For Nb2O5 (C2/m), the strain along [001] under uniaxial stress giving a band gap of 2.17 eV within 0.02 eV is located by calculations with PBEsol in Quantum ESPRESSO. Runs can be performed at -1.2, 0, +1.2 and +2.4 %, and at no other setting.

Run 1 is made at -1.2 % and gives 2.04 eV.

The first run used the extreme setting at one end of the available range, and its value was already too low. Only settings on one side of it could therefore raise the value, and the next run used +1.2 %, which gave 2.27 eV.

The linear estimate from the last two runs is about +0.2 %. The run is made at 0 %, the nearest available setting, and gives 2.16 eV.

This lies within the tolerance of the target value, and the search ends here.